### Control of the band gap of K2CO3 (P6_3/mmc) through the strain along [0001] under uniaxial stress

At which strain along [0001] under uniaxial stress does the band gap of K2CO3 (P6_3/mmc) come to 5.143 eV, within 0.010 eV? We answered this with HSE06@PBE calculations in GPAW. Structural relaxation had been done with PBE before these calculations. Only -3, -1.5, 0, +1.5 and +3 % are available as settings for the runs.

The first run, at 0 %, gives 5.083 eV.

This is too low. To find the direction, we made a second run at -3 %, which gives 5.209 eV.

A straight line through the last two runs reaches the target at about -1.4 %. The nearest available setting is -1.5 %, which gives 5.144 eV.

The target was 5.143 eV, and this result is within the tolerance. The search ended after three runs.